# Solving for share of N replaced by Sb at a prescribed mean nearest-neighbour distance of AlN (wurtzite)

Task: find the share of N replaced by Sb at which AlN (wurtzite) has a mean nearest-neighbour distance of 2.27 Å (tolerance 0.04 Å). Method: r2SCAN, in the unnamed code. Runs can be made only at 0, 25, 75 and 100 %.

At 25 %, the first run gives 1.97 Å. Since the value is too low and one run cannot show the direction, the next run is at 0 %. It gives 1.89 Å. Wrong direction. Next run on the other side, at 75 %: 2.28 Å. The result lies within the tolerance around the target 2.27 Å. The search stops after three runs.